At what pressure does the mean nearest-neighbour distance of TaV2 (cubic Laves) reach 2.6202 Å, to within 0.0010 Å? We answer this with calculations using PBEsol in ABINIT. In this exercise the calculations can be carried out only at the settings 0, 2, 4 and 6 GPa, so the answer must be chosen from among these values.

At 0 GPa, the starting point, the result is 2.6369 Å. At this stage the value is too high. It is known that pressure usually brings the atoms closer together, and so the setting 4 GPa should bring the value closer to the target. The run gives 2.6209 Å. This is within the tolerance of the target, so the search ends here.